The volume per atom of OsSb2 (Pnnm) depends on the strain along [100] under uniaxial stress. Runs with r2SCAN in VASP are used to find where it comes to 21.771 Å³, within 0.020 Å³. Runs can only be done at -2, -1, 0, +1 and +2 %. Nothing in between is available.

Starting at 0 %, the calculation returns 21.672 Å³. So far the result is too low. It is known that stretching a crystal usually gives it more volume. This points to +2 % as the next setting, and it gives 21.850 Å³. The linear estimate from the last two runs puts the target near +1.1 %. We run at +1 %, the closest setting, and obtain 21.759 Å³. That is close enough to the target of 21.771 Å³, so the search stops here after three runs.